Here's a search for the biaxial strain in the (001) plane at which HfTiNb2N4 (P2/m) has an in-plane stress of -5.5 GPa (tolerance 0.5 GPa). All runs are MACE-MPA-0, done in MACE. Runs are limited to -1.5, -0.75, +0.75 and +1.5 %, and no other settings are available.

The first setting tried is +0.75 %, which gives 2.3 GPa. The value so far is too high. Since more stretching needs more tensile stress, the next setting to try is -1.5 %, which gave -5.8 GPa. This one is inside the tolerance, which ends the search. Between the calculated settings, interpolation puts exactly -5.5 GPa at around -1.417 %.